Finding the share of Rh replaced by Co that gives HfRh3Ir3As4 (Amm2) a chosen formation energy

At which share of Rh replaced by Co does the formation energy of HfRh3Ir3As4 (Amm2) come to -0.3151 eV/atom? The tolerance is 0.0090 eV/atom. To answer this, I ran PBE calculations in GPAW. Runs are possible only at the following settings: 0, 33.3, 66.7 and 100 %.

At 66.7 %, the first run gives -0.2569 eV/atom. This is too high. One result is not enough to tell which way to change the setting. I therefore tried 33.3 %, which gives -0.2977 eV/atom. The last step went the right way but not far enough. The next run is therefore at 0 %, further on. It gives -0.3408 eV/atom. No setting meets the target of -0.3151 eV/atom. It falls between the results for 0 % and 33.3 %, which are neighbours. Both results miss the tolerance. The best choice is 33.3 %, which gives -0.2977 eV/atom. Linear interpolation puts the target at about 20 %.